Goal: a mean nearest-neighbour distance of 1.9581 Å (tolerance 0.0040 Å) for WO2 (P4_2/mnm), by adjusting the biaxial strain in the (001) plane. Method: PBEsol in VASP. Calculations can be carried out at -1.2, 0, +1.2 and +2.4 % and at no other setting.

I started at 0 % and obtained 1.9689 Å. At this point the result is too high. I know that stretching a crystal usually moves its atoms apart, so the next setting to try is -1.2 %. It gave 1.9509 Å. I found no setting that gives 1.9581 Å within the tolerance. The settings -1.2 % and 0 % are adjacent, and their results lie on either side of the target without reaching it. Of the two, -1.2 % comes closest with 1.9509 Å. Interpolating linearly, the target would be reached at about -0.7 %.